This report covers a search among 14 crystals of space group R3 for an effective hole mass of 2.191 mₑ within 0.070 mₑ. Each candidate is calculated separately with LDA in VASP. All structures were first relaxed with PBEsol and then used as input. Earlier calculations give the following values of band gap for the candidates.

<table>
<tr><th>candidate</th><th>band gap (eV)</th></tr>
<tr><td>KLi3Nb4O12</td><td>3.006</td></tr>
<tr><td>NaLiTaNbO6</td><td>3.086</td></tr>
<tr><td>Zn3TeO6</td><td>1.199</td></tr>
<tr><td>Mg2GeSnO6</td><td>2.575</td></tr>
<tr><td>Mg2SiGeO6</td><td>4.654</td></tr>
<tr><td>MgCdGeSnO6</td><td>1.608</td></tr>
<tr><td>AlGa2InS6</td><td>0.943</td></tr>
<tr><td>AlGaIn2O6</td><td>2.146</td></tr>
<tr><td>Hf3Ge3N8</td><td>1.220</td></tr>
<tr><td>Li4TaNb3O12</td><td>3.420</td></tr>
<tr><td>AlGa3O6</td><td>3.348</td></tr>
<tr><td>Cd2GeSnO6</td><td>0.868</td></tr>
<tr><td>AlGa4InP6</td><td>1.160</td></tr>
<tr><td>Zn2GeSnO6</td><td>1.434</td></tr>
</table>

In earlier results for crystals of space group R3, band gaps and effective hole masses mostly moved in the same direction: a larger band gap, a larger effective hole mass. This trend guides the selection here. The search begins with Zn3TeO6, for which the result is 1.851 mₑ. Too low. Moving to a larger band gap, AlGaIn2O6 (2.146 eV) is calculated and yields 1.911 mₑ. Since the result is below target, Mg2GeSnO6 is chosen for its larger band gap of 2.575 eV. It gives 2.012 mₑ. The last two results, joined by a straight line, point to a band gap of roughly 3.335 eV. Next: AlGa3O6 (3.348 eV), result 1.436 mₑ. The result for AlGa3O6 moved away from the target, against the rule of thumb. Band gap is therefore not the only factor. The search continues. Since the result is below target, Mg2SiGeO6 is chosen for its larger band gap of 4.654 eV. It gives 2.173 mₑ. This is the crystal that was looked for, and the search ends.